Which biaxial strain in the (100) plane gives CuAuPdSn (Pmm2) a mean nearest-neighbour distance of 2.7278 Å, within 0.0040 Å? Each run is a PBE calculation in SIESTA 5.4.2. Calculations can be done at -3.6, -2.4, -1.2 and 0 % only.

At 0 % the calculation gives 2.7993 Å. So far the result is too high. Because stretching a crystal usually moves its atoms apart, the search moves to -2.4 %. The result there is 2.7528 Å. A straight line through the last two runs reaches the target at about -3.7 %. Nearest available setting: -3.6 %, giving 2.7264 Å. That is near enough to 2.7278 Å, so the search ends after three runs.